For MgAl2SiO6 (P-3m1), the biaxial strain in the (0001) plane giving a minimum direct gap of 0.74 eV within 0.08 eV is located with LDA (VWN) calculations in FLEUR. Before the calculations, each structure was relaxed with PBE+D3(BJ). Calculations are available only at -3, -1.5, 0, +1.5 and +3 %.

A first run at 0 % gives 1.48 eV. Too high, but with one run the direction is unknown. A second run at +1.5 % gives 1.09 eV.

A straight line through the last two runs reaches the target at about +2.8 %. The nearest available setting, +3 %, gives 0.73 eV. The result matches the target of 0.74 eV within tolerance, and no further runs are needed.